## Tuning the volume per atom of Zr2HfTi3N6 (P3m1) by varying the biaxial strain in the (11-20) plane

At what biaxial strain in the (11-20) plane does the volume per atom of Zr2HfTi3N6 (P3m1) reach 10.802 Å³, to within 0.008 Å³? We answer this with calculations using SevenNet-0 in SevenNet 0.13.0. The runs are restricted to -0.5, 0, +0.5 and +1 %, and no other settings can be used.

Starting at +1 %, we obtain 10.974 Å³. The current value is too high, and stretching a crystal usually gives it more volume. This points towards 0 %, where the result is 10.863 Å³.

A linear estimate from the last two runs puts the target at about −0.55 %. The nearest setting we can use is −0.5 %, giving 10.807 Å³. This result is close enough to the target, so no further runs are needed.

For reference, all of the runs are collected in the following table in the order they were made.

```
strain (%)	volume per atom (Å³)
1	10.974
0	10.863
-0.5	10.807
```